## Screening crystals of three elements for a given basal-plane phonon-limited resistivity at 300 K

The aim is to find, among 14 crystals of three elements, a crystal with a basal-plane phonon-limited resistivity at 300 K of 43.8 μΩ cm, to within 1.0 μΩ cm. Each candidate is calculated in turn with r2SCAN in the unnamed code. Earlier calculations give the Drude plasma energy of each candidate:

| candidate | Drude plasma energy (eV) |
|---|---|
| LaAlGa (P-6m2) | 3.784 |
| ZrTiC (R3m) | 3.638 |
| ZrTiGe (P4/nmm) | 3.708 |
| BaGa3Pt (I4mm) | 5.101 |
| CuAgSn (R-3m) | 6.407 |
| InCuPd2 (I4/mmm) | 7.046 |
| SrRhGe3 (I4mm) | 4.189 |
| ZrTaC2 (P4/mmm) | 6.486 |
| TaNb2Mo3 (P4/mmm) | 7.809 |
| SrPdGe3 (I4mm) | 5.246 |
| TiTaW2 (P4mm) | 6.383 |
| AlCuIr (P3m1) | 5.701 |
| HfTiC2 (R-3m) | 3.741 |
| TaWSi4 (P4/mmm) | 3.938 |

Within crystals of three elements, earlier results link a higher Drude plasma energy to a lower basal-plane phonon-limited resistivity at 300 K in most cases. I let this steer the search.

The search begins with BaGa3Pt, with a basal-plane phonon-limited resistivity at 300 K of 21.4 μΩ cm. The result is below the target. Next is ZrTiGe, whose Drude plasma energy is lower at 3.708 eV. It gives 44.3 μΩ cm. That puts it within the tolerance of the target, so this is the crystal sought, found after two runs.